Question: which of the 13 crystals of two elements has a Fermi velocity of 2.8 ×10⁵ m/s, within 0.2 ×10⁵ m/s? I calculate the Fermi velocity with WC in ABINIT, one candidate at a time. Before these calculations I had relaxed all crystal structures with r2SCAN.

The mean atomic mass of each candidate, known before the search:

| candidate | structure | mean atomic mass (u) |
|---|---|---|
| PtSb | NiAs type | 158 |
| AlMo | Cmmm | 61 |
| IrRu3 | Pmm2 | 124 |
| PtSb | rock salt | 158 |
| NbAu2 | P6/mmm | 162 |
| Hg2Pt | P4/mmm | 199 |
| Al2Ir | antifluorite | 82 |
| RhRu3 | Pmm2 | 102 |
| MoB | Cmcm | 53 |
| ReW3 | Immm | 184 |
| PtSb | zinc blende | 158 |
| NiMo | P4/mmm | 77 |
| TiAl | CsCl type | 37 |

Among crystals of two elements, a higher mean atomic mass has mostly gone with a higher Fermi velocity in earlier results, so I let the mean atomic mass guide my choice. I start with RhRu3: 5.0 ×10⁵ m/s. Above target, so I go to MoB, with a lower mean atomic mass of 53 u, and get 5.8 ×10⁵ m/s. Against the rule of thumb, MoB takes me further from the target. The mean atomic mass alone does not decide it, and I go on. Since the value is too high, I pick TiAl, whose mean atomic mass is lower at 37 u. Result: 2.7 ×10⁵ m/s. This is the crystal I was looking for, and the search ends after three runs.